### HgTe (P3_221): finding the pressure that gives the wanted volume per atom

This report tracks a search: we vary the pressure for HgTe (P3_221) until its volume per atom reaches 31.8 Å³ within 0.1 Å³, calculating with r2SCAN in VASP. We restrict the search to 0, 0.5, 1 and 2 GPa, since the setup allows runs at these settings only.

We start at 0 GPa and get 32.8 Å³.

The last run leaves the value too high. It is known that pressure lowers the volume per atom. Accordingly, the next run takes 0.5 GPa, giving 31.8 Å³.

The value is close enough to 31.8 Å³, so no further runs follow.